The question was which of 12 crystals of space group R-3 has a Debye temperature of 296.13 K, within 10.00 K. The Debye temperature had to be calculated with MACE-MPA-0 in MACE 0.3.16 for one candidate at a time.

The table below lists the volume per atom of each candidate, as known from earlier calculations.

```
candidate    volume per atom (Å³)
Li2TaNbO6                    11.0
ZrCoO3                       12.1
NaNbO3                       13.5
VPbB2O6                      11.6
LaCd2SbO6                    14.6
ZnPbCl6                      26.2
La4AlGa3O12                  11.9
PdPt3Se8                     20.0
MgHgC2O6                     11.0
SiPbB2O6                     10.6
La4Zr3O12                    14.1
ZrNiO3                       11.8
```

For crystals of space group R-3, earlier results indicate that the Debye temperature is mostly lower where the volume per atom is larger. The choice of candidates followed this. The first calculation, for ZrNiO3, gave 513.99 K. That is too high, so I took a crystal with a larger volume per atom next: PdPt3Se8, with a volume per atom of 20.0 Å³. It gave 220.06 K. That is too low, so I took a crystal with a smaller volume per atom next: LaCd2SbO6, with a volume per atom of 14.6 Å³. It gave 396.85 K. I regret that the search ended without finding a crystal that meets the requirement. By the rule that guided it and by the results obtained, the volume per atom of the wanted crystal should fall between 14.6 Å³ and 20.0 Å³. No untried candidate lies in that interval. Of all the crystals computed, PdPt3Se8 came closest, with 220.06 K.